## Finding a crystal with a wanted density among crystals of space group Pnc2

We are looking for a crystal among 11 crystals of space group Pnc2 whose density is 5.076 g/cm³, to within 0.100 g/cm³. Each candidate is calculated with PBEsol in Quantum ESPRESSO, one after the other.

To guide the choice, the table gives the mean atomic mass of every candidate, which we already have.

```
candidate,mean atomic mass (u)
TiWO4,49
ZrHfO4,56
GeSnO4,43
TiNbO4,34
NbAlO4,31
TiVO4,27
SnSiO4,35
TiGeO4,31
HfSnO4,60
ZrTiO4,34
CsAlSiO4,36
```

A useful guide comes from earlier results for crystals of space group Pnc2: where the mean atomic mass is higher, the density is mostly higher as well.

1. Our first calculation was for TiWO4. Its density is 7.654 g/cm³.
2. That is too high, so the next candidate should have a lower mean atomic mass. We chose NbAlO4, whose mean atomic mass is 31 u, and it gives 5.046 g/cm³.

The result lies close enough to 5.076 g/cm³, which makes this crystal the one we wanted. The search ended after two runs.